We are looking for a band gap of 3.766 eV, within 0.100 eV, among 11 films with (110) faces that contain oxygen. The band gap is calculated for one crystal at a time, with r2SCAN in VASP. Here is the mean nearest-neighbour distance of each candidate, taken from earlier calculations.

| candidate | crystal structure | film | mean nearest-neighbour distance (Å) |
|---|---|---|---|
| SiO2(110) | rutile | 14.8 Å | 1.7360 |
| HfSiO4(110) | I4_1/amd | 4.6 Å | 1.7208 |
| LaSO(110) | Cmce | 8.1 Å | 2.1971 |
| SnO2(110) | rutile | 10.1 Å | 2.0229 |
| BaWO4(110) | I4_1/amd | 11.3 Å | 1.9336 |
| ZrSiO4(110) | I4_1/amd | 4.7 Å | 1.7242 |
| MgO(110) | zinc blende | 16.3 Å | 1.9459 |
| ZrO2(110) | I4_1/amd | 7.1 Å | 2.0013 |
| Cd2Sn3O8(110) | C2/m | 10.9 Å | 2.0582 |
| NaSbO2(110) | C2/c | 9.2 Å | 2.0492 |
| GeO2(110) | I-42d | 5.4 Å | 1.6953 |

Earlier results for films with (110) faces that contain oxygen show that those with a larger mean nearest-neighbour distance mostly have a smaller band gap. We use this to guide the choice.

Starting with NaSbO2(110), we get 2.214 eV. Being below the target, the result points to a smaller mean nearest-neighbour distance. For BaWO4(110) (mean nearest-neighbour distance 1.9336 Å), the calculation gave 4.678 eV. From the last two results, a straight line points to a mean nearest-neighbour distance of about 1.9764 Å. Among those left, ZrO2(110) is closest with 2.0013 Å. The calculation gives 3.755 eV. This crystal fits the target, and the search is done.